At which biaxial strain in its plane does the mean nearest-neighbour distance of WTeSe (single layer) reach 2.601 Å, to within 0.002 Å? Calculations with PBEsol in GPAW answer the question. The available runs cover 0, +1.5, +3 and +4.5 % and nothing in between.

A first run at +3 % returns 2.611 Å.

It is known that stretching a crystal usually moves its atoms apart. With the current value too high, the search moves to 0 % and obtains 2.591 Å.

Drawing a straight line through the last two points puts the target near +1.5 %. The closest setting we can use is +1.5 %, and it yields 2.600 Å.

This lies close enough to the target to end the search.